The aim is to find the strain along [001] under uniaxial stress at which the volume per atom of HfSi5N8 (I-4) reaches 10.416 Å³, to within 0.005 Å³. Calculations with PBEsol in VASP are used for this. The available settings are limited to -1.6, -0.8, 0, +0.8 and +1.6 %.

At 0 %, the first result is 10.471 Å³. Current value: too high. As stretching a crystal usually gives it more volume, the search turns to −1.6 %, which returns 10.416 Å³. The result is close enough to the target, and no further runs are needed.